Which pressure brings the volume per atom of Al2O3 (R-3c) to 8.517 Å³? We accept results within 0.010 Å³. Each run is done with GPAW at the PBEsol level. The list of possible settings is fixed: 0, 2, 4 and 6 GPa. Runs at other settings are not possible.

At 0 GPa, the first calculation gives 8.654 Å³. So far the result is too high. From physics, pressure lowers the volume per atom. The next setting is chosen on the side this points to. 2 GPa gives 8.585 Å³.

A straight line through the last two runs reaches the target at about 4.0 GPa. The nearest available setting is 4 GPa, which gives 8.518 Å³. That is close enough to 8.517 Å³. We stop after three runs.

Here is the full list of runs. The order is the order in which they were made.

```
pressure (GPa)  volume per atom (Å³)
0                              8.654
2                              8.585
4                              8.518
```